**Finding the share of In replaced by Al at which In4SbAs2P (Cmmm) reaches a target lattice parameter c**

Using the unnamed code with r2SCAN, we search for the share of In replaced by Al that gives In4SbAs2P (Cmmm) a lattice parameter c of 3.9096 Å, accepting any result within 0.0080 Å of this value. Only the settings 0, 25, 50, 75 and 100 % are admissible in the runs, which means that the search proceeds over these values alone.

Starting at 25 %, we obtain 3.9301 Å.

The first value is above the target, and to learn which direction to take, we perform a second run at 50 %, where the result is 3.8919 Å.

No setting reaches the target of 3.9096 Å within the tolerance. The results for the neighbouring settings 25 % and 50 % lie on either side of it, and 50 %, with 3.8919 Å, is the closer one. A straight line through both results crosses the target at approximately 38 %.